# Which of the films with (11-20) faces that contain nitrogen has the ionisation energy we want

I used PBE in Quantum ESPRESSO to find which of 12 films with (11-20) faces that contain nitrogen reaches an ionisation energy of 6.7 eV. The tolerance was 0.1 eV, and each run covered one candidate. Earlier calculations give the mean nearest-neighbour distance of each candidate. Here they are:

\begin{tabular}{lrrr}
\hline
candidate & crystal structure & film & mean nearest-neighbour distance (Å) \\
\hline
BN(11-20) & wurtzite & 11.5 Å & 1.522 \\
GaInAsN(11-20) & P3m1 & 7.4 Å & 2.170 \\
ZnSiN2(11-20) & R3m & 9.3 Å & 1.770 \\
Ca2NF(11-20) & R-3m & 5.3 Å & 2.316 \\
Al2InN3(11-20) & P3m1 & 8.1 Å & 1.901 \\
Al2GaInN4(11-20) & P3m1 & 8.1 Å & 1.903 \\
InN(11-20) & wurtzite & 9.0 Å & 2.135 \\
YScAlN3(11-20) & P3m1 & 8.0 Å & 2.065 \\
AlN(11-20) & wurtzite & 4.7 Å & 1.834 \\
CdSiSbN(11-20) & P3m1 & 3.9 Å & 1.999 \\
ScGaN2(11-20) & P3m1 & 6.7 Å & 1.956 \\
SrZn2N2(11-20) & P-3m1 & 3.6 Å & 2.056 \\
\hline
\end{tabular}

For films with (11-20) faces that contain nitrogen, earlier results link the two properties in opposite directions. Those with a larger mean nearest-neighbour distance mostly have a lower ionisation energy. I picked candidates on that basis.

The first candidate is Ca2NF(11-20). Its ionisation energy comes out as 2.8 eV. The value is too low. Next came BN(11-20), with a smaller mean nearest-neighbour distance of 1.522 Å. That gives 6.7 eV. This is the one. The search among the crystals stops here.